Using PBE in CP2K 2026.2, we calculated the density of states near the Fermi level of one candidate at a time, looking among 8 crystals of space group P-6m2 that contain cadmium for a value of 0.8 states/eV per atom within 0.1 states/eV per atom. Earlier calculations had given the volume per atom for every candidate. These values are collected in the following table.

| candidate | volume per atom (Å³) |
|---|---|
| ZnCdO2 | 14.210 |
| CdGeAs4P2 | 19.782 |
| Cd3Sn3B2C2 | 18.704 |
| Cd3Ge3B2C2 | 16.166 |
| SrCdP | 26.241 |
| Zr4AlCd | 21.624 |
| Cd3Pb3B2C2 | 20.423 |
| Cd3Si3B2C2 | 14.870 |

Earlier data on crystals of space group P-6m2 that contain cadmium showed a larger volume per atom mostly paired with a higher density of states near the Fermi level. The next candidate was chosen with this in mind.

The search started with ZnCdO2. Its density of states near the Fermi level was 0.0 states/eV per atom.

The value lay below the target, so the search moved to a larger volume per atom. For Zr4AlCd, with 21.624 Å³, the calculation gave 0.9 states/eV per atom.

The value was close enough to 0.8 states/eV per atom, and the search stopped with this crystal.